# Which of the crystals of two elements reaches a target minimum direct gap

Among 13 crystals of two elements, we look for a crystal whose minimum direct gap equals 3.367 eV within 0.100 eV. Each candidate is calculated in turn with LDA in PySCF. The structures come from a prior relaxation with PBE.

The following table gives the mean atomic mass of each candidate, available before the search.

<table>
<tr><th>candidate</th><th>structure</th><th>mean atomic mass (u)</th></tr>
<tr><td>SiC</td><td>zinc blende</td><td>20.05</td></tr>
<tr><td>Si3Ge5</td><td>P3m1</td><td>55.93</td></tr>
<tr><td>CuBr</td><td>zinc blende</td><td>71.72</td></tr>
<tr><td>AlP</td><td>zinc blende</td><td>28.98</td></tr>
<tr><td>Na2S</td><td>P6_3/mmc</td><td>26.01</td></tr>
<tr><td>BP</td><td>zinc blende</td><td>20.89</td></tr>
<tr><td>GeO2</td><td>rutile</td><td>34.88</td></tr>
<tr><td>SrO</td><td>rock salt</td><td>51.81</td></tr>
<tr><td>CdS</td><td>wurtzite</td><td>72.23</td></tr>
<tr><td>CuCl</td><td>zinc blende</td><td>49.50</td></tr>
<tr><td>BaO</td><td>rock salt</td><td>76.66</td></tr>
<tr><td>SiC</td><td>wurtzite</td><td>20.05</td></tr>
<tr><td>CaO</td><td>rock salt</td><td>28.04</td></tr>
</table>

Among crystals of two elements, a higher mean atomic mass mostly goes with a smaller minimum direct gap in earlier results. We use this trend to choose the next candidate.

Starting with Si3Ge5, we find a minimum direct gap of 0.294 eV.

The value falls short of the target, and we choose SiC (zinc blende), whose mean atomic mass is lower at 20.05 u. It gives 4.560 eV.

The last two results place the target at a mean atomic mass of about 30.08 u on a straight line. Nearest among the remaining crystals is AlP (28.98 u), which gave 2.891 eV.

The straight line through the last two results meets the target at a mean atomic mass of about 26.43 u, so Na2S, with 26.01 u, comes next. It gives 1.427 eV.

Contrary to the rule of thumb, Na2S lands further from the target, which shows that mean atomic mass is not all that counts. The search goes on. Since the result is too low, the next candidate has a lower mean atomic mass. For BP (20.89 u), we obtain 3.409 eV.

The result identifies this crystal as the one sought.